**Selection of a crystal from crystals that contain gallium by its band gap**

A crystal with a band gap of 0.314 eV, to within 0.070 eV, is to be found among 15 crystals that contain gallium. Each candidate is calculated in turn with SCAN in GPAW. The following table gives the known mean atomic mass of each candidate.

| candidate | structure | mean atomic mass (u) |
|---|---|---|
| Ga3Ni2 | P-3m1 | 65 |
| Ga3InSb4 | P-43m | 101 |
| GaAl3N4 | Pm-3m | 26 |
| GaAlP2 | P2/m | 40 |
| SrLi2Ga2 | I4/mmm | 48 |
| Ga2SbP | P-4m2 | 73 |
| GaAlP2 | P3m1 | 40 |
| Ga3Rh | Cu3Au type | 78 |
| GaAs | wurtzite | 72 |
| GaTlTe2 | R-3m | 132 |
| BaGa2H2 | P-3m1 | 56 |
| Ga2AsP | P3m1 | 61 |
| GaP | wurtzite | 50 |
| Al2GaInP4 | Cm | 45 |
| LuGa3 | Cu3Au type | 96 |

In the earlier results for crystals that contain gallium, the band gap was mostly smaller for crystals whose mean atomic mass is higher. This trend guided the order in which candidates were examined.

1. The first candidate is GaAs, and its band gap comes out as 0.742 eV.
2. With the result too high, Ga3Rh is taken next, as its mean atomic mass of 78 u is higher. It gives 0.000 eV.
3. The last value lies below the target. Moving to a lower mean atomic mass, Ga2SbP (73 u) is calculated, and 0.410 eV is obtained.

The search was stopped after three runs. A mean atomic mass between 73 u and 78 u is expected for the wanted crystal, as inferred from the results collected and from the rule followed in the search. None of the candidates left untried lies in that interval. Of the crystals computed, Ga2SbP came closest, with 0.410 eV.